This search asks which pressure gives Y4Sb2Te3 (P-43m) a density of 5.36 g/cm³, to within 0.05 g/cm³. Each step is a PBE calculation in the unnamed code. Each candidate setting must come from this list: 0, 2, 4 and 8 GPa.

Starting at 0 GPa, we get 4.41 g/cm³. The value so far is too low. Since pressure raises the density, the next run moves to 2 GPa, which gives 4.77 g/cm³. A linear estimate places the target around 5.3 GPa. We take the nearest setting, 4 GPa, and obtain 5.01 g/cm³. A straight line through the last two runs reaches the target at about 6.9 GPa. The nearest available setting is 8 GPa, and it gives 5.37 g/cm³. That is within the tolerance, so the search stops here.